# Finding the biaxial strain in the (100) plane at which Ge (P4_32_12) reaches a given density

Problem: find the biaxial strain in the (100) plane for which the density of Ge (P4_32_12) equals 5.7 g/cm³ within a tolerance of 0.1 g/cm³. Calculations use Tersoff in LAMMPS. Consider only -1.5, 0, +1.5 and +3 %, since runs at any other setting are not possible here.

The run at +1.5 % returns 5.4 g/cm³. With the value too low, the next setting is chosen on the side indicated by the fact that stretching a crystal usually lowers its density. This is -1.5 %, and the result is 5.7 g/cm³. This meets the target of 5.7 g/cm³ within the tolerance. The search ends after two runs.